# Selecting among crystals that contain germanium by effective electron mass

Target: an effective electron mass of 1.846 mₑ, within 0.070 mₑ, among 12 crystals that contain germanium. Each candidate is calculated with mBJ in VASP, one after the other. The crystal structures were relaxed beforehand with a different method, PBE. The table below collects the minimum direct gap of all candidates, as obtained in earlier calculations.

```json
[
  {"candidate": "ZrTiGe2O6 (P4/mmm)", "minimum direct gap (eV)": 2.489},
  {"candidate": "GeTe (R3m)", "minimum direct gap (eV)": 0.797},
  {"candidate": "MgGeSn2O6 (R3)", "minimum direct gap (eV)": 2.785},
  {"candidate": "TiGeO3 (Amm2)", "minimum direct gap (eV)": 2.543},
  {"candidate": "ZrGe2N4 (R3m)", "minimum direct gap (eV)": 1.760},
  {"candidate": "SiGePb2O8 (C2/m)", "minimum direct gap (eV)": 0.530},
  {"candidate": "Mg2HfGeO6 (R3)", "minimum direct gap (eV)": 5.688},
  {"candidate": "ZrTiGe2O6 (Amm2)", "minimum direct gap (eV)": 2.893},
  {"candidate": "SiGeS4 (I-4)", "minimum direct gap (eV)": 3.339},
  {"candidate": "Hf3Ge3N8 (Imm2)", "minimum direct gap (eV)": 2.026},
  {"candidate": "Zr2GeO6 (C2)", "minimum direct gap (eV)": 6.065},
  {"candidate": "Si3Ge3N8 (P-6)", "minimum direct gap (eV)": 4.148}
]
```

The choice of candidate follows a trend from earlier results for crystals that contain germanium: where the minimum direct gap is larger, the effective electron mass is mostly larger as well.

For ZrGe2N4, the first candidate, the result is 0.191 mₑ.

With the value too low, Mg2HfGeO6 follows, with a larger minimum direct gap of 5.688 eV. It yields 0.600 mₑ.

Since the value is below the target, a crystal with a larger minimum direct gap is chosen next. This is Zr2GeO6, at 6.065 eV, and it gives 1.853 mₑ.

With this value inside the tolerance, the crystal is the one sought, and the workflow finishes after three runs.